**Adjusting the share of Ga replaced by Ge to reach a set distance to the site's neighbours in Ga4Te2SeS (sheet)**

Using PET-OMAD-S in UPET, we determined the share of Ga replaced by Ge required for the distance to the site's neighbours of Ga4Te2SeS (sheet) to equal 2.516 Å within 0.002 Å. Runs are available at 0, 6.25, 12.5 and 25 % and at no other settings.

The search started at 12.5 %, where the value obtained was 2.543 Å. The value is too high, and one point alone does not indicate the direction of the trend. A second run at 25 % gave 2.572 Å.

A linear estimate based on the last two runs places the target near 0.9 %. We therefore calculated at 0 %, the closest available setting, and obtained 2.512 Å. Since the target falls between the values obtained at 0 % and 12.5 %, we chose 6.25 %, which lies between them, and obtained 2.516 Å. With this value inside the tolerance, the search was concluded.

The runs set out above are listed again below, in the order in which they were completed.

```
share replaced (%)	mean distance to neighbours (Å)
12.5	2.543
25	2.572
0	2.512
6.25	2.516
```